Matching a required band gap within crystals that contain fluorine

The question is which of these 11 crystals that contain fluorine has a band gap of 3.92 eV, within 0.20 eV. The band gap is calculated with PBEsol in Quantum ESPRESSO 7.5, one candidate at a time. The table lists the formation energy for each candidate, as obtained in earlier calculations.

| candidate | structure | formation energy (eV/atom) |
|---|---|---|
| Cs4IClF2 | P4/m | -2.204 |
| Li2AgF3 | P-3m1 | -2.257 |
| KBrF6 | R-3 | -1.576 |
| Na4I3F | Pm-3m | -1.550 |
| SrPbF4 | P4/mmm | -3.162 |
| RbYF4 | R-3m | -3.709 |
| Cd3Br4F2 | I4/mmm | -1.234 |
| NbSe2F | P4/mmm | -1.120 |
| ZnF2 | P6_222 | -2.148 |
| SrZnSbF | P4/nmm | -1.785 |
| Na4IF3 | Pm-3m | -2.037 |

In earlier results for crystals that contain fluorine, the formation energy and the band gap mostly move in opposite directions. A higher formation energy therefore points to a smaller band gap, and that guides the choice.

I started with Na4I3F and got a band gap of 3.69 eV. Since the value falls short, a candidate with a lower formation energy comes next. That is KBrF6 (-1.576 eV/atom), which gives 3.89 eV. This is close enough to 3.92 eV, and the search ends here after two runs.